We have 8 crystals that contain indium and want one with a band gap of 1.130 eV, allowing 0.060 eV. Calculations with PBE in CP2K are made for one candidate at a time.

We start from the mean atomic mass of the candidates, known in advance and given in the following table.

```json
[
  {"candidate": "YScInN3", "structure": "Amm2", "mean atomic mass (u)": 48},
  {"candidate": "Al4InAs2P3", "structure": "R3m", "mean atomic mass (u)": 47},
  {"candidate": "Al8GaInAs10", "structure": "Cm", "mean atomic mass (u)": 57},
  {"candidate": "GaIn3AsP3", "structure": "R3m", "mean atomic mass (u)": 73},
  {"candidate": "AlGaIn3Sb5", "structure": "Pm", "mean atomic mass (u)": 105},
  {"candidate": "Al2GaInN4", "structure": "P3m1", "mean atomic mass (u)": 37},
  {"candidate": "AlGa4InN6", "structure": "Cm", "mean atomic mass (u)": 42},
  {"candidate": "GaIn2Sb2P", "structure": "C2/m", "mean atomic mass (u)": 96}
]
```

For crystals that contain indium, earlier results suggest that mean atomic mass and band gap mostly move in opposite directions. A candidate with a higher mean atomic mass is therefore likely to have a smaller band gap, and we choose accordingly.

1. First we calculate AlGaIn3Sb5 and find 0.000 eV.
2. Since we are below the target, we choose a crystal with a lower mean atomic mass. Al8GaInAs10, at 57 u, gives 1.166 eV.

This is the crystal we were looking for, and the search ends here after two runs.